### ScAlInN3 (P3m1): finding the biaxial strain in the (0001) plane that gives the wanted maximum zone-centre phonon frequency without LO shift

To find the biaxial strain in the (0001) plane at which the maximum zone-centre phonon frequency without LO shift of ScAlInN3 (P3m1) comes to 655.9 cm⁻¹, give or take 1.0 cm⁻¹, I did a series of PBEsol runs in VASP. Runs are possible at -1, -0.5, 0, +0.5 and +1 % and at no other settings.

At 0 % the result is 662.2 cm⁻¹. That is too high, and one run does not show which way to go, so I tried +1 %. It gives 649.0 cm⁻¹. A straight line through the last two runs reaches the target at about +0.48 %. The nearest setting available is +0.5 %, which gives 655.6 cm⁻¹. This meets the target of 655.9 cm⁻¹ within the tolerance, and I stopped after three runs.